Search over biaxial strain in the (0001) plane for a target in-plane stress in ZrSe2 (R-3m)

Search log for ZrSe2 (R-3m): which biaxial strain in the (0001) plane gives an in-plane stress of -1.9 GPa, with a tolerance of 0.2 GPa? Each point is a rev-vdW-DF2 calculation in VASP 6.6.1. Of all possible settings, only -1.5, -0.75, +0.75 and +1.5 % can be used in a run.

Starting point +0.75 % yields 0.9 GPa. Because more stretching needs more tensile stress, a value that is too high means stepping toward -1.5 %. Result: -1.8 GPa. Close enough to -1.9 GPa. Done after two runs.